### Finding a crystal with a target mean nearest-neighbour distance among crystals of space group Cmce

Candidate by candidate, PBEsol calculations in VASP test 10 crystals of space group Cmce for a mean nearest-neighbour distance within 0.0400 Å of 2.5190 Å. The following table gives the known mean atomic mass of each candidate.

```
candidate   mean atomic mass (u)
LaBi2                        186
KBeN                          21
Hf2Ni3Si4                     72
SiO2                          20
PdGe2                         84
Sr2Tl2CuO6                    68
PtGe2                        113
NiGe2                         68
YBi2                         169
RuGe2                         82
```

Earlier data on crystals of space group Cmce suggest that the mean atomic mass and the mean nearest-neighbour distance rise together: a higher mean atomic mass mostly comes with a larger mean nearest-neighbour distance. The choice of candidates follows this.

The search starts with PtGe2. Its mean nearest-neighbour distance is 2.5762 Å. To bring the value down, we try RuGe2, with a mean atomic mass of 82 u, which is lower. It returns 2.5188 Å. That matches the target of 2.5190 Å, and the search ends after two runs.